This section searches 9 crystals that contain tin for a band gap of 0.979 eV ± 0.100 eV. Calculations use PBEsol in the unnamed code, one candidate at a time. Table: mean nearest-neighbour distance per candidate, from earlier calculations.

| candidate | mean nearest-neighbour distance (Å) |
|---|---|
| SnC7 (P-43m) | 1.70 |
| Cu3Ag6Pd3Sn4 (Cm) | 2.77 |
| SnPb (I-4m2) | 3.12 |
| SiSn3 (I-42d) | 2.82 |
| Cu3Ag3Sn2 (Pmm2) | 2.75 |
| ZrSnO4 (I4_1/a) | 2.01 |
| ZrSnPb2O6 (Pmm2) | 2.10 |
| SrSnO3 (I4/mcm) | 2.16 |
| Pd3Sn4 (C2/m) | 2.69 |

For crystals that contain tin, earlier results indicate that the band gap is mostly smaller where the mean nearest-neighbour distance is larger. Candidates are selected accordingly. Candidate 1: SiSn3, result 0.000 eV. The result falls short of the target. The next choice, Pd3Sn4, has a smaller mean nearest-neighbour distance of 2.69 Å and gives 0.000 eV. This is too low, so a crystal with a smaller mean nearest-neighbour distance is next: SrSnO3, with 2.16 Å. It gives 1.880 eV. No untried candidate has a mean nearest-neighbour distance in the interval from 2.16 Å to 2.69 Å, which is where the results so far and the search rule place the wanted crystal. The search therefore ended without finding it. The closest result was 1.880 eV, obtained for SrSnO3.